This section identifies which of 12 crystals that contain lead reaches a minimum direct gap of 1.94 eV to within 0.09 eV. Each candidate is calculated in turn with vdW-DF-C09 in SIESTA 5.4.2. The crystal structures had been relaxed with PBEsol before these calculations. The table below gives the known mean atomic mass for every candidate.

| candidate | structure | mean atomic mass (u) |
|---|---|---|
| CsPbI3 | cubic perovskite | 144 |
| BaTi2PbO6 | P4/mmm | 54 |
| BaSn2PbO6 | P4/mmm | 68 |
| SrPbSb4O12 | P-31m | 54 |
| K2SnPbIBr5 | Pmmm | 93 |
| CsPbF3 | cubic perovskite | 79 |
| SrZrSnPbO6 | I-4 | 60 |
| Sr2ZrPbO6 | P4/m | 57 |
| CdPbSeS | R3m | 108 |
| CsPbBr3 | cubic perovskite | 116 |
| BaZr2PbO6 | P4/mmm | 62 |
| CsPbCl3 | cubic perovskite | 89 |

Among crystals that contain lead, a higher mean atomic mass mostly goes with a smaller minimum direct gap, according to earlier results. The search uses this trend.

The calculation begins with Sr2ZrPbO6 and yields 1.54 eV.

Since the result falls short of the target, the next candidate has a lower mean atomic mass. This is BaTi2PbO6 (54 u), which gives 1.99 eV.

This matches the target of 1.94 eV, so the search ends with this crystal.